Calculations with GFN1-xTB in tblite 0.8.0 are used to find the pressure at which the lattice parameter c of Ti2N (I4_1/amd) comes to 8.408 Å, within 0.006 Å. For this question, results can be obtained at 0, 2.5, 5 and 7.5 GPa only.

A first run was made at 0 GPa, giving 8.492 Å. The value obtained so far is too high. Since pressure usually shortens the lattice parameters, the next run is made with 2.5 GPa, which gives 8.450 Å. A linear estimate from the last two runs places the target near 5.0 GPa. The closest available setting is 5 GPa, where 8.409 Å was obtained. This agrees with the target of 8.408 Å within the tolerance. The search is therefore completed, after three runs.

A summary of all runs is given below, arranged in the order of their execution.

\begin{tabular}{lr}
\hline
pressure (GPa) & c (Å) \\
\hline
0 & 8.492 \\
2.5 & 8.450 \\
5 & 8.409 \\
\hline
\end{tabular}